Among 10 films that contain platinum, one with a maximum atomic spin moment of 3.182 μB within 0.100 μB is sought. Candidates are calculated one after the other with r2SCAN using the unnamed code. Structural relaxation had been carried out beforehand with PBEsol, and the resulting structures were used without further change. The following table lists the density of states near the Fermi level of the candidates, taken from earlier calculations.

```
candidate,crystal structure,film,DOS within 0.2 eV of the Fermi level (states/eV per atom)
MnCo2Ni2CuPt2(110),–,"8 Å, Cu at the surface",0.72
Ni2Pt(001),–,"12 Å, Ni at the surface",1.17
NiPt3(001),C2/c,6.6 Å,1.05
Fe3Pt(111),Cu3Au type,6.4 Å,1.02
Ni4Pt3Ru2(001),–,"12 Å, Ru at the surface",1.11
Fe6NiPt(111),–,"8 Å, Ni at the surface",1.09
Ni6Pt(11-20),R-3m,3.8 Å,1.19
MnFeNiPt(110),P4mm,11.4 Å,0.61
MnCo2Ni2Pt2W(110),–,"8 Å, W at the surface",0.72
CoNiPtRu(110),P4mm,5.6 Å,1.15
```

For films that contain platinum, previous results suggest that the density of states near the Fermi level and the maximum atomic spin moment tend to move in opposite directions: those with a higher density of states near the Fermi level mostly have a smaller maximum atomic spin moment. This serves as a guide in the present search.

The first candidate is MnCo2Ni2Pt2W(110), with a maximum atomic spin moment of 3.349 μB.

Since the result exceeds the target, the next candidate is chosen with a higher density of states near the Fermi level. This is Fe3Pt(111), with a density of states near the Fermi level of 1.02 states/eV per atom, and its calculation yields 3.121 μB.

This crystal is therefore the one that was sought, and the search ends after two runs.